I searched for the biaxial strain in the (0001) plane at which the density of InSe (P6_3/mmc) comes to 5.441 g/cm³, with a tolerance of 0.020 g/cm³, running PBE+D3(BJ) in VASP 6.6.1. The only settings I can do runs at are -4.5, -3, -1.5 and 0 %.

First I tried −4.5 %. That gives 5.818 g/cm³. The result so far is too high, and stretching a crystal usually lowers its density. That points to −3 %, and the run there gave 5.688 g/cm³. From a linear estimate on the last two runs, the target should be at about −0.1 %. I went with 0 %, the nearest option, and it gives 5.447 g/cm³. This is close enough to 5.441 g/cm³, so no further runs were needed.